This example searches among 9 crystals that contain boron. The goal is an elastic constant C11 of 383 GPa, within 10 GPa. Each run calculates one candidate with PBE in VASP.

The table lists the formation energy for each candidate. These values come from earlier calculations.

| candidate | formation energy (eV/atom) |
|---|---|
| B4Sb2AsP (P-42m) | 0.18 |
| BP (zinc blende) | -0.42 |
| Ga2InBSb4 (P3m1) | 0.16 |
| Nb2BP (P6_3/mmc) | -0.87 |
| GaBP2 (P-4m2) | -0.19 |
| La3AlB (Pm-3m) | -0.03 |
| AlBN2 (P3m1) | -0.93 |
| AlB2PN2 (I-4m2) | -0.59 |
| AlBSb2 (R3m) | 0.31 |

Earlier results for crystals that contain boron show that those with a higher formation energy mostly have a lower elastic constant C11. We use this to choose the next candidate.

1. The first candidate is AlB2PN2. Its elastic constant C11 comes out as 457 GPa.
2. The value is above the target. The next candidate should have a higher formation energy. We take La3AlB, whose formation energy is -0.03 eV/atom. The result is 82 GPa.
3. The last two results define a straight line. On it, the target falls at a formation energy of about -0.48 eV/atom. BP comes closest, with -0.42 eV/atom, and gives 340 GPa.

After three runs, the search ends without a match for 383 GPa. The formation energy we need lies between -0.59 eV/atom and -0.42 eV/atom. This follows from the results and the rule that guided the search. No untried candidate lies in that window. The closest value we found was 340 GPa, for BP.